Searching among crystals that contain tin for a crystal with a chosen band gap

Target for this search: a band gap of 0.969 eV, within 0.090 eV, among 11 crystals that contain tin. Candidates are calculated in turn with SCAN in VASP 6.6.1. As input, the calculations used structures previously relaxed with PBE. The mean atomic mass is already known for each candidate and is listed below.

| candidate | mean atomic mass (u) |
|---|---|
| Al2SnPbO6 (R3) | 48 |
| Li2MoSnO6 (R3) | 32 |
| Zn4Si2GeSnN8 (P1) | 39 |
| LiAgSnSb2 (P-4m2) | 95 |
| MgZnSn2O6 (R3) | 42 |
| SrAl2SnO6 (R32) | 36 |
| LaNbSn2O6 (C2/m) | 57 |
| SnPbBi2 (P3m1) | 186 |
| AlGaCd3SnO8 (Cm) | 49 |
| Si4Ge3Sn3 (Imm2) | 69 |
| TiSnO4 (I4_1md) | 38 |

For crystals that contain tin, earlier results indicate that band gap mostly falls where mean atomic mass is higher. The search uses this to pick candidates. For the first candidate, Li2MoSnO6, the band gap comes out at 2.426 eV. Since the result is too high, LiAgSnSb2 is chosen next for its higher mean atomic mass of 95 u, and it gives 0.000 eV. From the last two results, a straight line points to a mean atomic mass of about 70 u. Closest to that is Si4Ge3Sn3, with 69 u, which gives 0.000 eV. Too low. Next is SrAl2SnO6, whose mean atomic mass of 36 u is lower, with a result of 1.034 eV. With this result the crystal that was looked for has been found.